Which of 12 crystals that contain lutetium has a maximum zone-centre phonon frequency without LO shift of 224.32 cm⁻¹, within 30.00 cm⁻¹? We calculate the maximum zone-centre phonon frequency without LO shift one candidate at a time with r2SCAN in the unnamed plane-wave code.

The candidates and their volume per atom, as found in earlier calculations, are these:

```
candidate            volume per atom (Å³)
LuSc4N5 (I4/m)                      11.77
LuIn3 (Cu3Au type)                  23.73
LuSc2AlO6 (R3)                      11.28
LuScNb2O8 (I-4m2)                   13.50
LuCo2 (cubic Laves)                 14.63
LuAu (CsCl type)                    21.52
LuPO4 (I4_1/amd)                    11.46
LuScO3 (R-3c)                       13.31
LuScTa2O8 (I-4m2)                   13.55
LuScAl2O6 (P-3m1)                   10.81
Lu2O3 (C2/m)                        12.95
Lu2YN3 (Immm)                       13.75
```

For crystals that contain lutetium, earlier results show that the maximum zone-centre phonon frequency without LO shift is mostly lower where the volume per atom is larger. We let this guide the search.

1. For Lu2YN3, the first crystal calculated, the maximum zone-centre phonon frequency without LO shift is 520.93 cm⁻¹.
2. That result is too high, so a crystal with a larger volume per atom comes next: LuAu, whose volume per atom is 21.52 Å³. It gives 87.47 cm⁻¹.
3. Because the result is too low, LuCo2 is calculated next. Its volume per atom of 14.63 Å³ is smaller, and it yields 280.45 cm⁻¹.

The search ends here without a match. Going by the results so far and the rule that guided the search, the crystal we want should have a volume per atom between 14.63 Å³ and 21.52 Å³, but none of the untried candidates falls in that range. The closest result came from LuCo2, at 280.45 cm⁻¹.